### Searching crystals of four elements for a given effective hole mass

Search among 9 crystals of four elements for an effective hole mass of 0.182 mₑ, within 0.020 mₑ. Each effective hole mass is calculated separately, with WC in FLEUR MaX-R8.1. Before these calculations, the structures were relaxed with PBEsol.

Below is the minimum direct gap for each candidate, taken from earlier calculations.

```
candidate  structure  minimum direct gap (eV)
ScGaInN3        Imm2                     1.40
MgPb2SeS2       P3m1                     1.52
Sc4AlInN6         Cm                     1.34
YScGa2N4        R-3m                     1.83
Al2GaP2N        Imm2                     0.77
YAlInN3         P3m1                     1.92
NaLiHgTe2      P-4m2                     0.32
Al2GaInO6      P-3m1                     2.75
ScAl2GaN4       P3m1                     2.91
```

Earlier results for crystals of four elements show a trend. Those with a larger minimum direct gap mostly have a larger effective hole mass. This guides the choice. First candidate: Al2GaInO6, giving 1.454 mₑ. Since the result is too high, the next candidate has a smaller minimum direct gap. This is Al2GaP2N, with 0.77 eV. Its result: 0.314 mₑ. From the last two results, a straight line gives a minimum direct gap of about 0.54 eV. The candidate NaLiHgTe2, at 0.32 eV, is nearest. It gives 0.169 mₑ. That is close enough to 0.182 mₑ. This crystal is the answer.